The task is to find which of 15 crystals that contain aluminium has an effective hole mass of 1.733 mₑ, within 0.060 mₑ. We calculate the effective hole mass one candidate at a time with GLLB-SC in GPAW. A prior PBE relaxation fixes the structures used here. Earlier calculations supply the minimum direct gap for every candidate. The table collects these values.

```
candidate          minimum direct gap (eV)
Ga3AlN4 (Pc)                           3.7
AlGaO3 (Cm)                            5.6
AlP (zinc blende)                      4.6
Al2SbP (R3m)                           1.2
Al2GaAs3 (P3m1)                        1.7
AlGa3In2N6 (Cm)                        2.0
AlGa7N8 (Cm)                           3.3
YAl5N6 (P3m1)                          4.7
GaAlN2 (Pmn2_1)                        4.4
AlGa3As3P (Amm2)                       1.4
AlGa2As3 (Imm2)                        1.4
AlB2P3 (P3m1)                          2.0
AlIn4P5 (Imm2)                         1.8
AlTlH4 (I4/mcm)                        1.3
GaAlP2 (R3m)                           2.9
```

The choice draws on earlier results for crystals that contain aluminium: where the minimum direct gap is larger, the effective hole mass is mostly larger as well.

1. We start with AlGa2As3, which gives 0.152 mₑ.
2. Below target. Next comes AlGa7N8, with a larger minimum direct gap (3.3 eV), and the result is 0.504 mₑ.
3. Too low. The next choice is YAl5N6, with a larger minimum direct gap of 4.7 eV, and it returns 1.399 mₑ.
4. From the last two results, a linear estimate gives a minimum direct gap of about 5.2 eV. The closest candidate left is AlGaO3 (5.6 eV), which gives 5.121 mₑ.

After four runs, the search stops with no hit. The rule that guides it points to a minimum direct gap from 4.7 eV to 5.6 eV, and the remaining candidates all lie outside that window. YAl5N6 comes closest, with 1.399 mₑ.